Dependence of the band gap of Ga2AsP (P3m1) on biaxial strain in the (0001) plane

Calculations with PBEsol in Quantum ESPRESSO 7.5 serve to find the biaxial strain in the (0001) plane that brings the band gap of Ga2AsP (P3m1) to 0.294 eV, to within 0.030 eV. Calculations are available only at 0, +1.5, +3 and +4.5 %, so the answer must be chosen from these settings.

In the first run, at 0 %, the value obtained is 0.936 eV.

A value above the target at the extreme first setting leaves only the settings on one side. Of these, +1.5 % comes next and yields 0.777 eV.

Moving on in the same direction to +3 % gives 0.505 eV, since the previous step had not gone far enough.

From a linear estimate based on the last two runs, the target should lie near +4.2 %. The run at +4.5 %, the nearest available setting, gives 0.285 eV.

This meets the target of 0.294 eV within the tolerance, and no further runs are needed.